This section follows a search for the pressure at which the lattice parameter a of RbIn6Ag4 (P-6m2) equals 8.0061 Å within 0.0100 Å, using PBEsol in GPAW 26.7.0. Runs exist for 0, 2, 4 and 8 GPa and for no other settings, so the question has to be answered on this grid.

At 0 GPa, the starting point, the result is 8.1021 Å.

As pressure usually shortens the lattice parameters, and the present value is too high, the search moves towards 2 GPa. With this setting we obtain 8.0127 Å. Since this lies within the tolerance, no further runs are needed. In total the search took two runs.